# Progress on a search of crystals of four elements by mean nearest-neighbour distance

The question is which of 13 crystals of four elements has a mean nearest-neighbour distance of 2.3536 Å, within 0.0300 Å. We calculate the mean nearest-neighbour distance with PBEsol in the unnamed plane-wave code, one candidate at a time. The following table lists the mean atomic mass of each candidate, known before the search.

| candidate | mean atomic mass (u) |
|---|---|
| Ni4Pt4Ge3Sn5 (Pm) | 114.16 |
| LuScNi4O8 (C2/m) | 41.62 |
| CdHgSnSe3 (P3m1) | 111.44 |
| ZnNi2HgSb4 (P-3m1) | 108.80 |
| MgZnCd2O4 (P3m1) | 47.31 |
| Ga6Sb3As2P (Cm) | 80.37 |
| YCuSeO (P4/nmm) | 61.86 |
| Ti3Al2WC2 (P3m1) | 50.68 |
| AlGa3As2P2 (Pm) | 55.99 |
| ScGa2InSe6 (Imm2) | 77.30 |
| Rb2VCS (P-6m2) | 53.19 |
| Ag2HgSiTe4 (I-42m) | 119.35 |
| Sn2Pb2Te3Se (Pmmm) | 139.20 |

Within crystals of four elements, earlier results link a higher mean atomic mass to a larger mean nearest-neighbour distance in most cases. This relation shapes the choice of candidates. For the first candidate, MgZnCd2O4, the result is 2.0381 Å. That is too low, so the next candidate should have a higher mean atomic mass. We chose Ga6Sb3As2P, whose mean atomic mass is 80.37 u, and it gives 2.4695 Å. The last two results define a straight line that reaches the target at a mean atomic mass of about 71.49 u. Among those left, ScGa2InSe6 is closest (77.30 u), and its result is 2.5331 Å. Against the rule of thumb, ScGa2InSe6 takes us further from the target. Clearly the mean atomic mass is not the only factor. Since the value is too high, we picked AlGa3As2P2, which has a lower mean atomic mass of 55.99 u. The result is 2.3801 Å. This crystal meets the target within the tolerance, so no further candidates were needed after four runs.